This search goes through 11 crystals of four elements looking for a band gap of 3.4 eV, within 0.1 eV. We run PBE in CP2K on one candidate at a time. Before these calculations, we relaxed all structures with PBEsol.

Here is the mean atomic mass of each candidate, which we already know:

```json
[
  {"candidate": "TaNbS2F4 (P4/mmm)", "mean atomic mass (u)": 52},
  {"candidate": "Ni5Pd3Si2Ge2 (P3m1)", "mean atomic mass (u)": 68},
  {"candidate": "AlGaIn2N4 (P3m1)", "mean atomic mass (u)": 48},
  {"candidate": "MgZn4In3Pt4 (Pmm2)", "mean atomic mass (u)": 118},
  {"candidate": "TaNbCr2O8 (Imm2)", "mean atomic mass (u)": 42},
  {"candidate": "La2MgTiO6 (R-3)", "mean atomic mass (u)": 45},
  {"candidate": "SrTaP2I (Ima2)", "mean atomic mass (u)": 91},
  {"candidate": "La2ScInO6 (P4/mmm)", "mean atomic mass (u)": 53},
  {"candidate": "AlGa4In2As7 (Imm2)", "mean atomic mass (u)": 76},
  {"candidate": "Si6GeSnO16 (Immm)", "mean atomic mass (u)": 26},
  {"candidate": "ScAlGaN3 (I4mm)", "mean atomic mass (u)": 31}
]
```

For crystals of four elements, past results suggest that a smaller band gap usually comes with a higher mean atomic mass. We pick candidates with that in mind. We began with Ni5Pd3Si2Ge2, whose band gap comes out at 0.0 eV. To bring the value up to the target, we chose a crystal with a lower mean atomic mass, namely Si6GeSnO16 at 26 u. The result is 3.5 eV. This is the one we were looking for, found after two runs.